Goal: find among 13 crystals of space group Im-3m one with a volume per atom of 31.9 Å³ within 0.9 Å³. Candidates are calculated one after another using PBE in VASP 6.6.1. Known mean atomic mass of each candidate:

| candidate | mean atomic mass (u) |
|---|---|
| Cr3B4 | 28.46 |
| SiS3 | 31.07 |
| Si4Sn | 46.21 |
| GaS3 | 41.48 |
| Al4Pt | 60.60 |
| Pt3Te | 178.21 |
| MnH4 | 11.79 |
| NaAl6 | 26.41 |
| Cd3O2 | 73.85 |
| AlNi3 | 50.77 |
| Cs3B | 102.39 |
| PtSb4 | 136.42 |
| Ti4Al | 43.69 |

The search relies on earlier results for crystals of space group Im-3m. In these, the volume per atom is mostly larger where the mean atomic mass is higher.

First: SiS3. Result: 17.2 Å³.

The value is too low, so the search moves to a higher mean atomic mass. Cd3O2 has 73.85 u, and its result is 32.7 Å³.

This crystal fits. The search is complete after two runs.